The task is to find the biaxial strain in the (10-10) plane that brings the volume per atom of KIn9CoNi (P-6m2) to 22.98 Å³, within 0.07 Å³, using PET-MAD-S 1.6 in UPET 0.3.1. Here the choice is fixed in advance: a run is possible at -2.4, -1.2, 0, +1.2 and +2.4 % and at no other setting.

Starting with +1.2 %, the result is 23.81 Å³. We are too high at this point. The physics helps here: stretching a crystal usually gives it more volume. So we move to -1.2 %, and that gives 23.11 Å³.

Since the step was in the right direction but too small, -2.4 % is next, and it gives 22.77 Å³. Between -2.4 % and -1.2 % the result crosses 22.98 Å³, but those are neighbouring settings and neither lands within the tolerance. We stop here. The best we have is -1.2 %, giving 23.11 Å³, and a linear estimate puts the crossing at about -1.7 %.